### Finding the right biaxial strain in the (001) plane for a chosen electronic permittivity in TiO2 (P4_2/mnm)

We want the biaxial strain in the (001) plane at which TiO2 (P4_2/mnm) has an electronic permittivity of 6.988, to within 0.004, and we find it with r2SCAN calculations in the unnamed plane-wave code. The possible settings are -1, -0.5, 0, +0.5 and +1 %. Runs at other values are not an option.

A first calculation at 0 % yields 6.997. It is too high so far, but one run alone cannot tell us which way to move. A second run at -0.5 % gives 7.018.

Moving that way took the value away from the target. On the other side, at +0.5 %, the run gives 6.976. The target of 6.988 turns out to lie in a gap between two neighbouring settings, 0 % and +0.5 %. Neither result is within the tolerance, so no setting qualifies. The closer one is 0 %, with 6.997, and a straight-line estimate between them places the target at about +0.21 %.